Density of Ga2PbO4 (Ama2) as a function of share of Ga replaced by Al

The aim is to find the share of Ga replaced by Al at which the density of Ga2PbO4 (Ama2) equals 6.3 g/cm³ to within 0.1 g/cm³. Calculations were performed with PBEsol in VASP. Calculations are available only at 0, 25, 50, 75 and 100 %.

A first run was made at 0 %. It gives 6.5 g/cm³. A value that is too high at the very end of the range leaves only the settings on one side to be tried, and the search accordingly moved to 50 %, where the result was 6.0 g/cm³. From a straight line through the previous two runs, the target is expected at about 20 %. The next run was therefore made at 25 % and gives 6.2 g/cm³. This value lies within the tolerance of the target, and the search stops here.